## Tuning the volume per atom of Zr (hcp) by biaxial strain in the (0001) plane

Using GPAW and PBEsol, a series of runs was performed on Zr (hcp) to locate the biaxial strain in the (0001) plane at which its volume per atom equals 21.8 Å³ within 0.1 Å³. Results can be obtained at -3.6, -2.4, -1.2 and 0 %, but not at intermediate or further settings.

The value obtained at 0 %, the starting point, is 22.4 Å³. The result up to this point is too high. Given that stretching a crystal usually gives it more volume, the setting −1.2 % is taken next, and it gives 22.1 Å³.

A straight line through the last two runs reaches the target at about −2.4 %. The nearest available setting, −2.4 %, gives 21.8 Å³. This agrees with the target of 21.8 Å³ within the tolerance, and the search ends after three runs.